### Finding the biaxial strain in the (001) plane that gives Na5LiS6 (Amm2) its desired band gap

At which biaxial strain in the (001) plane does the band gap of Na5LiS6 (Amm2) reach 1.670 eV, within 0.005 eV? Calculations with HSE06@PBE in GPAW are used to answer this question. The atomic positions and cell shapes come from a prior relaxation at the PBE level. Calculations are available only at the following settings: -2.25, -1.5, -0.75 and 0 %.

A first calculation at 0 % yields 1.737 eV. With the extreme setting of the first run giving too high a result, every remaining candidate lay on a single side of it. Of these, -0.75 % was tried next, and the calculation returned 1.705 eV. A straight line through the last two runs reaches the target at about -1.57 %. The nearest available setting is -1.5 %, which gives 1.671 eV. That is close enough to the target of 1.670 eV, so the search stops after three runs.